We look for a crystal with a minimum direct gap of 0.46 eV, within 0.10 eV, among 11 crystals that contain germanium. Each candidate is calculated separately with revTPSS, using VASP. Structural relaxation was carried out in advance with LDA, and the values were calculated for those structures.

The mean atomic mass of each candidate is known beforehand and appears in the table below.

| candidate | mean atomic mass (u) |
|---|---|
| ZrTiGe2O6 (I4mm) | 38 |
| SiGe9 (R3m) | 68 |
| ZrTiGe2O6 (P4mm) | 38 |
| Si3GeO8 (P3m1) | 24 |
| Si3Ge3N8 (R3) | 30 |
| Zn2SiGeN4 (P2_1) | 36 |
| Fe4Si3Ge (R3) | 48 |
| SiGeO4 (Cmmm) | 27 |
| Ge2SiN4 (Pm) | 33 |
| SiGeSn2N4 (Pmc2_1) | 49 |
| Mg2SiGeN4 (P2_1) | 26 |

Previous work on crystals that contain germanium indicates that a higher mean atomic mass usually accompanies a smaller minimum direct gap. This relation helps decide which candidate to try next. We begin with ZrTiGe2O6 (P4mm), for which the calculation gives 2.39 eV. The value is above the target. The next candidate therefore has a higher mean atomic mass: SiGeSn2N4, at 49 u, gives 1.16 eV. Since the last result is too high, SiGe9 is chosen next for its higher mean atomic mass of 68 u. The calculation gives 0.42 eV. That value is close enough to the target of 0.46 eV, so this crystal is the one sought.